The question is at which share of Sc replaced by Li the lattice parameter a of Sc (fcc) reaches 4.43 Å, within 0.01 Å. Calculations with PBE in CP2K answer it. The available runs are limited to 0, 25, 75 and 100 %.

The search starts at 25 %. This gives 4.55 Å. This is above the target. A second run, at 75 %, is needed to find the direction. It gives 4.43 Å. This result, 4.43 Å at 75 %, meets the target of 4.43 Å. The search needed two runs.